Which of 12 films that contain nickel had a density of states near the Fermi level of 0.398 states/eV per atom, within 0.030 states/eV per atom? To find out, we calculated the density of states near the Fermi level of one candidate at a time, using r2SCAN in the unnamed plane-wave code. For each candidate, the mean nearest-neighbour distance was available from earlier calculations, and we gathered these values into the table below.

<table>
<tr><th>candidate</th><th>crystal structure</th><th>film</th><th>mean nearest-neighbour distance (Å)</th></tr>
<tr><td>LaNiBP(100)</td><td>P4/nmm</td><td>10.1 Å</td><td>2.16</td></tr>
<tr><td>NiCu2(010)</td><td>Immm</td><td>7.0 Å</td><td>2.45</td></tr>
<tr><td>Y4Ni3Si(001)</td><td>–</td><td>11 Å, Si at the surface</td><td>2.60</td></tr>
<tr><td>Ta2Ni3(100)</td><td>P4/nmm</td><td>7.8 Å</td><td>2.49</td></tr>
<tr><td>NiSi(001)</td><td>Pmmn</td><td>14.0 Å</td><td>2.32</td></tr>
<tr><td>NiSbS(001)</td><td>P2_13</td><td>8.8 Å</td><td>2.36</td></tr>
<tr><td>KNi2Se2(100)</td><td>I4/mmm</td><td>5.8 Å</td><td>2.48</td></tr>
<tr><td>Ni5Pd5Pt2Si5Ge3(100)</td><td>–</td><td>8 Å, Pt at the surface</td><td>2.32</td></tr>
<tr><td>InNiAg(100)</td><td>I4mm</td><td>9.4 Å</td><td>2.56</td></tr>
<tr><td>BeNi(110)</td><td>CsCl type</td><td>9.1 Å</td><td>2.22</td></tr>
<tr><td>Y2Ni2Ge(100)</td><td>Immm</td><td>4.1 Å</td><td>2.48</td></tr>
<tr><td>Ni4Mo(101)</td><td>I4/m</td><td>6.0 Å</td><td>2.41</td></tr>
</table>

Among films that contain nickel, a larger mean nearest-neighbour distance had mostly gone together with a higher density of states near the Fermi level in earlier results. This pattern helped us decide which candidate to try.

1. The search started with KNi2Se2(100). The calculation gave 1.058 states/eV per atom.
2. We were above the target. Following the rule of thumb, we tried LaNiBP(100), whose mean nearest-neighbour distance of 2.16 Å is smaller. The result was 0.389 states/eV per atom.

The value lay within the tolerance, so this crystal was the one, and the search was complete after two runs.